Calculations with rVV10 in the unnamed plane-wave code, made for one candidate at a time, are to find which of 14 crystals that contain gallium has a maximum zone-centre phonon frequency without LO shift of 361 cm⁻¹, within 20 cm⁻¹.

Previous calculations provide the mean nearest-neighbour distance for all candidates.

| candidate | mean nearest-neighbour distance (Å) |
|---|---|
| TiGaCl6 (R3) | 2.42 |
| Ga3InS4 (P3m1) | 2.42 |
| Ga2B2AsN3 (Pmm2) | 1.73 |
| Ga4TeSe3 (P3m1) | 2.52 |
| GaBP2 (P-6m2) | 2.10 |
| GaInTe3 (Cmc2_1) | 2.74 |
| GaInO3 (Cmc2_1) | 1.95 |
| Ga2NCl (P3m1) | 2.25 |
| Ga2CCl2 (P-3m1) | 2.36 |
| MgGa2Se4 (R-3m) | 2.46 |
| Ga2Ge2Te5 (P-3m1) | 2.88 |
| GaInSeS2 (Cmc2_1) | 2.40 |
| GaS (C2/m) | 2.38 |
| Ga2Ge2O5 (P-3m1) | 2.16 |

Previous results for crystals that contain gallium show mean nearest-neighbour distance and maximum zone-centre phonon frequency without LO shift mostly moving in opposite directions, those with a larger mean nearest-neighbour distance having a lower maximum zone-centre phonon frequency without LO shift. This guides the selection.

First, Ga2CCl2 is calculated. Its maximum zone-centre phonon frequency without LO shift comes out as 461 cm⁻¹. Too high a result calls for a larger mean nearest-neighbour distance. The choice falls on MgGa2Se4, whose mean nearest-neighbour distance is 2.46 Å, and it gives 297 cm⁻¹. This is too low, so a crystal with a smaller mean nearest-neighbour distance comes next: GaS, with a mean nearest-neighbour distance of 2.38 Å. It gives 350 cm⁻¹. With this result the search is complete after three runs, and this crystal is the one sought.